# Screening of crystals of space group P-3m1 for a specified density

Which of 11 crystals of space group P-3m1 has a density of 4.73 g/cm³, within 0.10 g/cm³? Candidates are calculated one by one, using SevenNet-l3i5+D3(BJ) in SevenNet. Known values of mean atomic mass for the candidates are as follows.

```
candidate  mean atomic mass (u)
Mg2SiO4                    20.1
ScGa2InO6                  39.5
HfSeS                      96.5
SrCd2P2                    74.9
CaMg2Sb2                   66.4
MoTeS                      85.2
Ca2Al2Se5                  58.8
CdBr2                      90.7
Mg2GeO4                    26.5
Mg2SnO4                    33.0
Hf3SnS8                    75.9
```

In crystals of space group P-3m1, earlier calculations show the density tending to be higher when the mean atomic mass is higher. Candidates are chosen with this in mind.

The first calculation, for Mg2GeO4, yields 3.97 g/cm³. Next comes ScGa2InO6, chosen for its higher mean atomic mass of 39.5 u because the last result was too low, and it yields 5.74 g/cm³. The straight line through the two latest results meets the target at a mean atomic mass of about 32.1 u. Among the remaining crystals Mg2SnO4, with 33.0 u, is closest, and its result is 4.53 g/cm³. Search closed after three runs. On the results to date and the rule used to guide the search, the required crystal should have a mean atomic mass between 33.0 u and 39.5 u. None of the candidates not yet tried falls within that range. The nearest result was that of Mg2SnO4, at 4.53 g/cm³.